### Finding the biaxial strain in its plane that gives Mo2SeS3 (single layer) a wanted band gap

We want to find the biaxial strain in its plane at which Mo2SeS3 (single layer) attains a band gap of 1.90 eV, to within 0.03 eV. This is done with a series of calculations using r2SCAN in GPAW. Runs can be made at -2.4, -1.2, 0, +1.2 and +2.4 %, but not at values in between or beyond these.

We begin at 0 %, where the calculation yields 1.62 eV. The result is too low, but a single run leaves the direction open. A second calculation at +1.2 % gives 1.35 eV. If the last two results are joined by a straight line, the target falls at about -1.2 %. The closest setting on offer is -1.2 %, which gives 1.82 eV. The previous step moved toward the target without reaching it. We therefore continue to -2.4 %, where the result is 1.89 eV. With this result inside the tolerance, the search stops, having taken four runs in total.